The goal is a volume per atom of 22.01 Å³ for SnS2 (CdI2 type), within 0.10 Å³, by adjusting the pressure. The runs below were done with PET-MAD-S 1.6+D3(BJ) in UPET. Only the following settings can be run: 0, 1.5, 3, 4.5 and 6 GPa.

The first calculation is at 3 GPa and yields 21.30 Å³. The value so far is too low. Since pressure lowers the volume per atom, the next setting to try is 1.5 GPa, which gives 21.97 Å³. That falls within the tolerance around the target, which ends the search.